# Cu3PSe4 (Pmn2_1): matching a target strain normal to the plane by varying the biaxial strain in the (100) plane

The task was to set the biaxial strain in the (100) plane so that Cu3PSe4 (Pmn2_1) had a strain normal to the plane of 1.0 %, within 0.1 %. Calculations with PET-OMAD-S in UPET 0.3.1 answered it. The available settings were -1, -0.5, +0.5 and +1 %. No others could be used.

At +1 %, the first run gave −0.9 %.
We had a value that was too low. The physics was clear: a crystal that is stretched in a plane usually gets thinner across it. So −0.5 % came next. Its result was 0.5 %.
The linear estimate from the last two runs was about −1.04 %. The nearest setting we could use was −1 %. There the value was 1.0 %.
The target was 1.0 %, and this result fell within the tolerance. The search ended.